In this exercise, the minimum direct gap of 12 sheets that contain sulfur is calculated one at a time with rev-vdW-DF2 in VASP 6.6.1 until one comes within 0.03 eV of 1.83 eV. From earlier calculations, the mean nearest-neighbour distance is already known for each candidate:

\begin{tabular}{lrr}
\hline
candidate & form & mean nearest-neighbour distance (Å) \\
\hline
GeSnSeS & 4 layers & 2.568 \\
PdPt3S8 & 2 layers & 2.395 \\
Cu2WS4 & 4 layers & 2.266 \\
W2TeSe2S & single layer & 2.512 \\
Sb2S3 & 3 layers & 2.723 \\
W2TeS3 & single layer & 2.464 \\
NbS2Br2 & single layer & 2.399 \\
Ge4SeS3 & single layer & 2.454 \\
Sb4Te2Se3S & single layer & 2.872 \\
W2Se3S & single layer & 2.477 \\
W2MoSe2S4 & single layer & 2.437 \\
Al8Te2Se3S3 & single layer & 2.442 \\
\hline
\end{tabular}

Among sheets that contain sulfur, earlier results show that a larger mean nearest-neighbour distance mostly goes with a smaller minimum direct gap. We use this to choose the next candidate.

The search begins with GeSnSeS, whose minimum direct gap is 0.86 eV. Too low. A smaller mean nearest-neighbour distance is needed, so Cu2WS4 (2.266 Å) is next, giving 1.84 eV. Here the search ends, since this is the crystal we wanted.